The target was a band gap of 0.4 eV, within 0.1 eV. The candidates were 12 crystals that contain sulfur. I calculated one at a time, with PBEsol in FLEUR MaX-R8.1. The structures were relaxed first, with PBE. These calculations used them as they were.

Each candidate's mean atomic mass was already available:

| candidate | mean atomic mass (u) |
|---|---|
| Hg2TeS (R-3m) | 140.2 |
| CaZrS3 (R32) | 45.5 |
| LiAgS (half-Heusler) | 49.0 |
| ZrSO (half-Heusler) | 46.4 |
| Ni3SnPbS2 (R-3m) | 80.9 |
| Ni3S2 (R32) | 48.0 |
| Ba2ZrS4 (I4/mmm) | 70.6 |
| KYS2 (R-3m) | 48.0 |
| NaLiS (half-Heusler) | 20.7 |
| Pb2SeS (Fd-3m) | 131.4 |
| Pb2Te2SeS (C2/m) | 130.1 |
| MgS (P6_3mc) | 28.2 |

Earlier results help here. For crystals that contain sulfur, those with a higher mean atomic mass mostly show a smaller band gap. So the mean atomic mass guides the search.

The first run was for NaLiS. It gave a band gap of 2.9 eV.

Too high. Next was Pb2SeS, with a higher mean atomic mass of 131.4 u. The result was 0.3 eV.

This one fits, so I stopped here.